Search among crystals of three elements for a target volume per atom

Which of 11 crystals of three elements reaches a volume per atom of 28.399 Å³? A deviation of up to 0.600 Å³ is accepted. The candidates are calculated one after the other, using PBE+D3(BJ) in VASP.

The mean atomic mass is available for all candidates. The table shows it.

```
candidate,mean atomic mass (u)
VSbTe4 (P6_3/mmc),113.9
HfTiS4 (C2/c),59.1
CdSn5O6 (Pm),66.8
In2BiSb (P4mm),140.1
AlB3Sb4 (Imm2),68.3
Zr2Te3Se (P-6m2),107.4
Si2SeS3 (Cm),38.6
CdSiN2 (R3m),42.1
W2Se3S (P3m1),106.1
GeSnO4 (Cmmm),42.6
In3Sb2N (Immm),100.3
```

Earlier results cover crystals of three elements. Within this group, the volume per atom is mostly larger when the mean atomic mass is higher. This trend guides the next choice.

The first calculation is for VSbTe4. The result is 27.004 Å³.

Since the value is too low, In2BiSb follows. Its mean atomic mass of 140.1 u is higher. The calculation gives 28.487 Å³.

The condition is fulfilled by this crystal. No further candidates are examined.